Which of 11 films that contain zinc had a surface energy of 0.32 J/m², within 0.07 J/m²? To find out, we calculated the surface energy of one candidate at a time, using SevenNet-0+D3(BJ) in SevenNet 0.13.0.

We began by looking up the mean nearest-neighbour distance of each candidate, which earlier calculations had already provided. These values are collected here.

| candidate | crystal structure | film | mean nearest-neighbour distance (Å) |
|---|---|---|---|
| ZnCdTe2(11-20) | P3m1 | 6.6 Å | 2.662 |
| ZnCdSe2(11-20) | P3m1 | 6.2 Å | 2.476 |
| ZnSiN2(11-20) | R-3m | 8.5 Å | 1.854 |
| Zn6Te5Se(100) | C2 | 19.1 Å | 2.556 |
| ZnTe(10-10) | wurtzite | 11.1 Å | 2.598 |
| ZnGaTlO4(11-20) | R3m | 5.1 Å | 1.960 |
| ZnHg2Te2Se(100) | I-4m2 | 9.0 Å | 2.619 |
| Mg2ZnO3(001) | Immm | 18.2 Å | 2.077 |
| Mg2ZnCdS4(11-20) | P3m1 | 10.1 Å | 2.384 |
| Zn5Te2Se2S(11-20) | R3m | 8.1 Å | 2.438 |
| Sr2ZnBiP(010) | P2_1/m | 6.7 Å | 2.650 |

Our choice was guided by earlier results for films that contain zinc. In those, a larger mean nearest-neighbour distance had mostly come with a lower surface energy.

As the first candidate we took ZnSiN2(11-20). The result was 2.17 J/m². The result was above the target. We therefore picked Zn6Te5Se(100), with a larger mean nearest-neighbour distance of 2.556 Å, and got 0.42 J/m². Using a linear estimate from the last two results, we expected the target at a mean nearest-neighbour distance of about 2.596 Å. Among the remaining candidates, ZnTe(10-10) was nearest, at 2.598 Å. It gave 0.41 J/m². The last value was too high, so we looked for a larger mean nearest-neighbour distance. With 2.650 Å, Sr2ZnBiP(010) fit, and it gave 0.83 J/m². The result for Sr2ZnBiP(010) moved away from the target, against the rule of thumb. So the mean nearest-neighbour distance was not all that mattered. We continued the search. We were above the target. Following the rule of thumb, we tried ZnCdTe2(11-20), whose mean nearest-neighbour distance of 2.662 Å is larger. The result was 0.34 J/m². This was the crystal we had been looking for, so the search stopped here.